We look for a crystal among 13 crystals of space group R32 with a formation energy of -3.0762 eV/atom. A deviation of up to 0.1000 eV/atom is accepted. Each candidate is calculated separately with MACE at the MACE-MPA-0 level.

The mean nearest-neighbour distance of every candidate is already known from earlier calculations. Here they are.

| candidate | mean nearest-neighbour distance (Å) |
|---|---|
| LiAgBi2O6 | 2.108 |
| NaP2HO6 | 1.721 |
| SrAl2PbO6 | 2.016 |
| LaSc2BO6 | 1.806 |
| SnSiO3 | 1.930 |
| Nb3V3Si2 | 2.516 |
| Hf3Nb3Si2 | 2.664 |
| GdGa3B4O12 | 1.518 |
| Sc2ZrPbO6 | 2.075 |
| AlIn3O6 | 2.030 |
| CdSnO3 | 2.133 |
| SrZrAl2O6 | 1.977 |
| PtRh2 | 2.724 |

Earlier results for crystals of space group R32 show a trend. Those with a larger mean nearest-neighbour distance mostly have a higher formation energy. We use this to guide the choice.

For SrAl2PbO6, the first candidate, we get -2.4265 eV/atom. Since the value is too high, we look for a smaller mean nearest-neighbour distance. LaSc2BO6 has 1.806 Å. It gives -3.1355 eV/atom. This crystal meets the target of -3.0762 eV/atom within the tolerance. We stop here, after two runs.